**How the biaxial strain in the (0001) plane controls the volume per atom of Si3N4 (P31c)**

Our question concerns Si3N4 (P31c): what biaxial strain in the (0001) plane brings its volume per atom to 10.44 Å³, give or take 0.02 Å³? To find out, we run PET-MAD-S 1.6 calculations in UPET 0.3.1. The set of possible settings is fixed: runs can be made at -3, -2, -1 and 0 %, but not at any other value.

We begin with a run at -2 %, which gives 10.14 Å³.

Since the value is too low and stretching a crystal usually gives it more volume, there is no need to test settings on the other side. The next run, at -1 %, produces 10.28 Å³.

A linear estimate from the last two runs puts the target at roughly +0.1 %. The nearest setting available is 0 %, which gives 10.43 Å³.

That meets the target of 10.44 Å³: at 0 % the value is 10.43 Å³, and the search ends after three runs.